### Which of the films with (100) faces has the wanted ionisation energy

Using SIESTA with PBE+D3, we calculate the ionisation energy of 8 films with (100) faces one at a time, until one reaches 5.295 eV within 0.070 eV. We take the crystal structures as relaxed earlier with PBEsol. From earlier calculations, the band gap of each candidate is already known. The values are listed below.

```
candidate,crystal structure,film,band gap (eV)
AlGa2P3(100),I-4m2,3.9 Å,2.0
MgCd4Se4S(100),Imm2,8.5 Å,1.8
Al2O3(100),C2/m,11.5 Å,4.4
Al3Ga2As3P2(100),Imm2,7.9 Å,1.1
MgHg4S5(100),I-4m2,8.3 Å,1.3
BaSrBi(100),Imm2,5.1 Å,0.2
CdO(100),P4_2/mnm,6.1 Å,0.6
SnSiO4(100),P-42_1m,8.9 Å,1.8
```

Among films with (100) faces, a larger band gap has mostly gone together with a higher ionisation energy in earlier results. This helps us decide which candidate to try next. For SnSiO4(100), the first crystal we calculate, the ionisation energy is 7.464 eV. That lies above the target, so we look for a smaller band gap. The choice is CdO(100), whose band gap is 0.6 eV, and the result is 5.297 eV. That matches the target of 5.295 eV, so this is the crystal we wanted, and the search is complete after two runs.